The aim is to find the strain along [11-20] under uniaxial stress at which GaInN2 (P3m1) attains a volume per atom of 13.713 Å³ (tolerance 0.010 Å³). Calculations with PBE+D3 in SIESTA are used to answer this. Results can be obtained at -3, -2, -1 and 0 %. Intermediate or additional settings are not available.

A first calculation is made at 0 %, with the result 13.925 Å³. At this stage the result is too high. It is known that stretching a crystal usually gives it more volume. The search therefore moves to -1 %, where the value is 13.856 Å³. The straight line through the previous two results meets the target at about -3.1 %. Taking the nearest available setting, -3 %, the value obtained is 13.717 Å³. The value is sufficiently close to the target of 13.713 Å³, and the search is complete after three runs.